Goal: find the share of Si replaced by Ge that brings the volume per atom of Si4PbC5 (R3m) to 12.05 Å³, give or take 0.07 Å³. Method: PBEsol, code: the unnamed code. Calculations can be done at 0, 25, 50, 75 and 100 %, and at no other setting.

Starting point: 50 %, which gives 12.38 Å³. Above target. To learn which way the value moves, we run at 75 % as well and obtain 12.72 Å³. A linear estimate from the last two runs points to about 26 %. We run at the closest available setting, 25 %, and get 12.04 Å³. That meets the target of 12.05 Å³ within the tolerance, so no further runs are needed.